At which biaxial strain in its plane does the work function of TaSnSe4 (single layer) reach 5.37 eV, within 0.01 eV? We answer this with PBE calculations in GPAW. Calculations are available only at -1, 0, +1 and +2 %.

A first calculation at 0 % returns 5.31 eV. Too low, but a single point leaves the direction open, so a second run follows at +2 %. It yields 5.43 eV. A linear estimate from the last two points places the target near +1.0 %. We run the closest setting, +1 %, and obtain 5.37 eV. No further adjustment is required, as this result meets the tolerance.

For reference, each run is listed below in order of execution.

\begin{tabular}{lr}
\hline
strain (\%) & work function (eV) \\
\hline
0 & 5.31 \\
2 & 5.43 \\
1 & 5.37 \\
\hline
\end{tabular}